### Finding the thickness of a film with (11-20) faces at which HfB2 (P6/mmm) reaches a target work function

The question is at which thickness of a film with (11-20) faces the work function of HfB2 (P6/mmm) reaches 4.281 eV, within 0.009 eV. This can be answered with calculations using r2SCAN in GPAW. The set of settings is fixed at 6.3, 7.8, 9.4 and 10.9 Å, and runs outside that set are not possible.

A first run at 7.8 Å comes out at 4.307 eV. That is too high, and from one run alone it is not clear which way to go, so a second run is made at 9.4 Å. It gives 4.309 eV.

The direction was wrong. Going the other way, to 6.3 Å, the result is 4.280 eV. That counts as a match for the target, and the search is finished after three runs.

Here are all the runs described above, in the order they were made:

<table>
<tr><th>thickness (Å)</th><th>work function (eV)</th></tr>
<tr><td>7.8</td><td>4.307</td></tr>
<tr><td>9.4</td><td>4.309</td></tr>
<tr><td>6.3</td><td>4.280</td></tr>
</table>